The question here is which biaxial strain in the (0001) plane brings the in-plane stress of Ti3Co3SiGe2 (P-6) to -3.400 GPa within 0.600 GPa, and we address it with PBEsol in GPAW 26.7.0. Only the settings -2, -1, +1 and +2 % were available for the calculations, and any answer must be drawn from them.

We begin at +2 %, which yields 5.036 GPa. The value so far was too high. Because more stretching needs more tensile stress, the next run used +1 %, which gave 2.734 GPa.

From the last two runs, a linear estimate puts the target at roughly -1.7 %. At -2 %, the closest setting available, the result is -6.365 GPa. A straight line through the last two runs reaches the target at about -1.0 %. The nearest available setting is -1 %, which gives -3.035 GPa. The search ends at -1 %, where the result of -3.035 GPa meets the target of -3.400 GPa, after four runs.